# Finding the strain along [1-100] under uniaxial stress that gives SrCO3 (R-3c) the wanted transverse strain

We want the strain along [1-100] under uniaxial stress that brings the transverse strain of SrCO3 (R-3c) to 0.59 %, allowing 0.10 % either way. Calculations with SevenNet-l3i5+D3(BJ) in SevenNet 0.13.0 settle this. The settings we can compute are limited to -3, -1.5, +1.5 and +3 %.

The first run, at +3 %, gives -1.30 %. The value so far is too low. Since a crystal that is stretched in one direction usually shrinks across it, the next setting to try is -1.5 %, which gave 0.64 %. That is inside the tolerance for a target of 0.59 %, so we stop after two runs. For reference, interpolation between the runs gives about -1.38 % for exactly 0.59 %.